### Adjustment of biaxial strain in the (001) plane to reach a prescribed volume per atom for Sr2ZrSnO6 (P4/m)

Sought is the biaxial strain in the (001) plane at which Sr2ZrSnO6 (P4/m) has a volume per atom of 13.629 Å³, within 0.030 Å³. Calculations with MACE-MPA-0+D3(BJ) in MACE 0.3.16 are used. The settings available for runs are limited to -1, 0, +1 and +2 %.

Starting at 0 %, the result is 13.814 Å³. It is known that stretching a crystal usually gives it more volume. With the current value too high, −1 % was therefore chosen next, and 13.622 Å³ was obtained. The target of 13.629 Å³ is thus met within the tolerance, and the search is concluded after two runs.